# Determination of the biaxial strain in the (0001) plane that yields a target volume per atom in K3Nb3B2O12 (P31m)

Using SevenNet at the SevenNet-l3i5 level, we search for the biaxial strain in the (0001) plane at which the volume per atom of K3Nb3B2O12 (P31m) equals 13.91 Å³ within 0.02 Å³. The available runs are restricted to settings of 0, +0.8, +1.6 and +2.4 %.

At +0.8 %, the first result is 14.03 Å³.

The current value is too high. As stretching a crystal usually gives it more volume, the appropriate next setting is 0 %, for which the calculation returned 13.91 Å³. This falls within the tolerance, and the search is accordingly concluded.